Using UPET 0.3.1 with PET-OMat-S, runs at several values of the biaxial strain in the (100) plane are made until the mean nearest-neighbour distance of In5As4P (Imm2) is within 0.0010 Å of 2.6571 Å. Runs are available only at the following settings: 0, +0.75, +1.5 and +2.25 %.

A first run at 0 % yields 2.6424 Å. So far the result is too low. It is known that stretching a crystal usually moves its atoms apart, which points the search toward +0.75 %. That run gives 2.6499 Å. The last two runs, joined by a straight line, give an estimate of about +1.47 %. The next run therefore goes to +1.5 %, the nearest available setting, giving 2.6576 Å. This result is close enough to the target of 2.6571 Å, and the search stops after three runs.

Each run described above appears in the table below, in the order in which it was carried out.

| strain (%) | mean nearest-neighbour distance (Å) |
|---|---|
| 0 | 2.6424 |
| 0.75 | 2.6499 |
| 1.5 | 2.6576 |